## Finding the strain along [0001] under uniaxial stress that gives LaLuY2O6 (P3m1) its target band gap

The question for LaLuY2O6 (P3m1) is at which strain along [0001] under uniaxial stress its band gap reaches 3.96 eV, within 0.01 eV. We answer it with PBE calculations in VASP 6.6.1. The settings available for runs are 0, +1.5, +3 and +4.5 %, and only those.

We start at +1.5 % and get 3.93 eV. Too low so far. One run is not enough to know which way to go, so a second one at +4.5 % follows, giving 3.87 eV. A straight line through the last two runs reaches the target at about 0.0 %. The nearest available setting is 0 %, which gives 3.96 eV. The search ends here, since this is within the tolerance. Total: three runs.

All of the runs mentioned so far are summarised below, in the sequence in which they were made.

```
strain (%),band gap (eV)
1.5,3.93
4.5,3.87
0,3.96
```